### The volume per atom of crystals of space group Cmcm: a targeted screening

Among 10 crystals of space group Cmcm, we seek one whose volume per atom equals 15.02 Å³ within 0.90 Å³, evaluating the candidates one after another with PBE in VASP. The following table collects the mean atomic mass, which is known in advance for all candidates.

| candidate | mean atomic mass (u) |
|---|---|
| SiB | 19 |
| SbP | 76 |
| In2PtSe5 | 102 |
| SiC | 20 |
| KPd | 73 |
| BN | 12 |
| PdSn2Se5 | 92 |
| Ba | 137 |
| HfH3Cl | 43 |
| Fe | 56 |

Earlier results for crystals of space group Cmcm show that those with a higher mean atomic mass mostly have a larger volume per atom, and this guided the choice of candidates.

1. We begin with Ba, which gives 64.89 Å³.
2. With the result too high, the search moves to SiC, whose mean atomic mass of 20 u is lower, and obtains 10.12 Å³.
3. Since the result lies below the target, we turn to a crystal with a higher mean atomic mass, namely HfH3Cl (43 u), which yields 14.74 Å³.

That places it within the tolerance, and the search concludes after three runs.